# Matching a wanted bulk modulus across crystals of space group C2

The task is to find, among 9 crystals of space group C2, a crystal whose bulk modulus is 88 GPa within 4 GPa. Each candidate is calculated in turn with PET-OMAD-S+D3(BJ), using UPET.

The formation energy of every candidate is already known from earlier calculations. The table lists these values.

| candidate | formation energy (eV/atom) |
|---|---|
| AlGaInSbAs2 | −0.1480 |
| Ga2Cu2SeS3 | −0.5989 |
| Mg3Zn3Al4N8 | −0.8456 |
| Hf3Si3N8 | −1.4042 |
| Al2Cu2SeS3 | −0.7893 |
| In2Cu2SeS3 | −0.4951 |
| Zn2Cd2Te3Se | −0.3456 |
| Al2Ga4PN5 | −0.7156 |
| Al3InSb2As2 | −0.1492 |

The choice of candidate rests on a trend from earlier results for crystals of space group C2. Those with a higher formation energy mostly show a lower bulk modulus. The calculation for AlGaInSbAs2, the first candidate, gives 60 GPa. The value falls short of the target. A crystal with a lower formation energy is next, Zn2Cd2Te3Se with −0.3456 eV/atom, and it gives 52 GPa. The result for Zn2Cd2Te3Se moved away from the target, against the rule of thumb. So the formation energy is not all that counts, and the search goes on. With the result below the target, I move to Ga2Cu2SeS3, whose formation energy of −0.5989 eV/atom is lower. The calculation gives 86 GPa. The match is within the tolerance, so the search over crystals is complete.